Suppose we want the elastic constant C13 of GaInN2 (R3m) to be 98.20 GPa, within 1.00 GPa. At which strain along [0001] under uniaxial stress does this happen? We find out through calculations with PBEsol, run in Quantum ESPRESSO. Only -1.5, 0, +1.5 and +3 % are available as settings for the runs, and any answer must be chosen from among them.

At 0 %, the starting point of the search, the result is 88.75 GPa.

This is too low, but from a single run we cannot yet tell which way to go, so we make a second run at -1.5 %. It gives 98.20 GPa. That result is close enough to the target, 98.20 GPa, and the search ends after two runs.